The task: find the pressure at which MgGeN2 (R3m) has a minimum direct gap of 0.471 eV, within 0.020 eV. We use PBEsol in FLEUR MaX-R8.1 for each run. Pick from 0, 5, 10 and 15 GPa. Those are the only settings we can run.

First run: at 0 GPa, we get 0.161 eV. The first run sat at one end of the settings, and the value was too low. There is nowhere to go but the other way. So the next run uses 5 GPa, which gives 0.319 eV. Using a straight line through the last two runs, we expect the target near 9.8 GPa. The closest setting is 10 GPa, and it gives 0.467 eV. The search ends here, after three runs, since this result meets the target within the tolerance.